We wanted to find the pressure at which the lattice parameter b of TaNbAsP (Imm2) came to 3.376 Å, within 0.002 Å, and answered this with PBE calculations in Quantum ESPRESSO. The available settings were 0, 2.5, 5, 7.5 and 10 GPa, and no calculations were made between or beyond them.

The search started with a run at 0 GPa, which gave 3.418 Å. At this stage the value was too high. It is known that pressure usually shortens the lattice parameters. The search therefore continued with 5 GPa, and the result was 3.396 Å. According to a straight line through the two latest points, the target lay near 9.5 GPa. A run at 10 GPa, as close to this as possible, gave 3.377 Å. This was within the tolerance of the target, and the search ended after three runs.